I had 13 crystals that contain palladium and wanted one with a maximum zone-centre phonon frequency without LO shift of 249.6 cm⁻¹, give or take 3.0 cm⁻¹. Using EAM in LAMMPS, I calculated the maximum zone-centre phonon frequency without LO shift for one candidate after another.

Before choosing, it helps to look at the mean nearest-neighbour distance of the candidates, which earlier calculations have already supplied. The table below gathers them.

```
candidate   structure  mean nearest-neighbour distance (Å)
FeCo2Pd          C2/m                               2.5055
Ni2Pd            Immm                               2.5617
Fe2PdPt          P3m1                               2.5555
FePdPt2        P4/mmm                               2.6904
Ni2Pd           P-3m1                               2.5278
Fe2Ni9Pd         Cmmm                               2.4857
Fe2CoNi4Pd       C2/m                               2.5490
Fe2Co3Pd3        P4mm                               2.5259
Co7Pd6Pt       P4/mmm                               2.6322
FeCoNiPd         P2/m                               2.5825
CuPd        CsCl type                               2.6079
Fe2Pd3Pt3        P4mm                               2.6787
FeCo2Pd         P-6m2                               2.5259
```

To pick the next candidate, I leaned on a pattern seen in earlier results for crystals that contain palladium: where the mean nearest-neighbour distance is larger, the maximum zone-centre phonon frequency without LO shift is mostly lower.

I began with Fe2CoNi4Pd and got 302.2 cm⁻¹. That is too high, so next comes a crystal with a larger mean nearest-neighbour distance: Co7Pd6Pt, with 2.6322 Å. It gives 257.6 cm⁻¹. Since the value is too high, I chose Fe2Pd3Pt3, with a mean nearest-neighbour distance of 2.6787 Å, which is larger. The result is 224.4 cm⁻¹. So the trail goes cold. The rule behind my search, read together with the values already in hand, points to a mean nearest-neighbour distance somewhere from 2.6322 Å to 2.6787 Å. None of the untried crystals has one there. Of everything I computed, Co7Pd6Pt came nearest, with 257.6 cm⁻¹.